**Finding a crystal of chosen band gap among crystals that contain chlorine**

One candidate at a time, the band gap of 15 crystals that contain chlorine is calculated with r2SCAN in GPAW until one comes to 3.89 eV within 0.20 eV. Below is the formation energy of each candidate, taken from earlier calculations.

```
candidate	formation energy (eV/atom)
Cs2Sn2BrCl5 (I4/mmm)	-1.61
RbKNaInCl6 (F-43m)	-1.91
CsPbCl3 (cubic perovskite)	-1.77
NaSr2SiCl (P4mm)	-0.87
CsTlCl3 (Fm-3m)	-1.57
Cs3P2BrCl8 (C2/m)	-1.41
CaMgNCl (I-4m2)	-1.32
Rb2TiCl6 (Fm-3m)	-2.12
Cs3Mg3Br5Cl4 (P-1)	-2.13
Cs4Bi2AsCl3 (Cm)	-1.22
Cs3TlSn2Cl12 (P-4m2)	-1.66
Cs2NaBiCl6 (Fm-3m)	-1.87
Cs2LiLuCl6 (R-3m)	-2.44
CaHClO (P6_3mc)	-2.34
CaCl2 (Pnnm)	-2.73
```

Earlier results for crystals that contain chlorine show that those with a higher formation energy mostly have a smaller band gap, which guides the choice. Candidate one is NaSr2SiCl: 0.00 eV. As the value is below the target, CsPbCl3 is chosen next for its lower formation energy of -1.77 eV/atom. It yields 2.40 eV. The straight line through the two latest results meets the target at a formation energy near -2.33 eV/atom. The next candidate, CaHClO (-2.34 eV/atom), returns 6.11 eV. A linear estimate from the last two results places the target near a formation energy of -2.00 eV/atom. The closest remaining candidate is RbKNaInCl6, at -1.91 eV/atom, which gives 3.83 eV. This crystal is the one sought, and the search ends.